For Ni3Sn4 (C2/m), the share of Ni replaced by Pd is adjusted until the mean nearest-neighbour distance comes to 2.740 Å, within 0.006 Å. The mean nearest-neighbour distance is calculated with MACE-MPA-0 in MACE. Runs are available only at 0, 33.3, 66.7, 83.3 and 100 %.

The search starts at 66.7 %. The result is 2.718 Å. The value is below the target. The direction is not yet known. A second run at 0 % gives 2.614 Å. A linear estimate from the last two runs puts the target near 81 %. The closest setting is 83.3 %, which gives 2.720 Å. A straight line through the last two results meets the target near 99 %. The run at 100 % gives 2.741 Å. This value lies close enough to the target of 2.740 Å. The search is complete.

The table below lists all runs described above, in the order in which they were made.

| share replaced (%) | mean nearest-neighbour distance (Å) |
|---|---|
| 66.7 | 2.718 |
| 0 | 2.614 |
| 83.3 | 2.720 |
| 100 | 2.741 |